**A target Debye temperature among crystals that contain mercury**

The aim is to find, among 9 crystals that contain mercury, one with a Debye temperature of 108.9 K (tolerance 2.0 K). Each candidate is calculated in turn with PBEsol in VASP 6.6.1. Below are the mean nearest-neighbour distances of the candidates, as found in earlier calculations.

```
candidate   structure  mean nearest-neighbour distance (Å)
K4HgP2           R-3m                                2.892
Cd3HgSeS3        P3m1                                2.546
ZnHg3Te4        P-43m                                2.713
MgHg2S3          P3m1                                2.499
Al2HgTe4        P-42m                                2.674
Cd3HgSe2S2       P3m1                                2.571
Cd3HgSe2S2       Pmm2                                2.574
AlAgHg2Te4      I-42m                                2.699
LaZnHg2       Heusler                                3.110
```

Earlier results for crystals that contain mercury show that those with a larger mean nearest-neighbour distance mostly have a lower Debye temperature, which guides the choice.

Starting with ZnHg3Te4, the Debye temperature comes out as 150.8 K. Above the target, hence LaZnHg2 next, whose mean nearest-neighbour distance of 3.110 Å is larger. Result: 107.7 K. The target, 108.9 K, is met within tolerance, so the search ends with this crystal after two runs.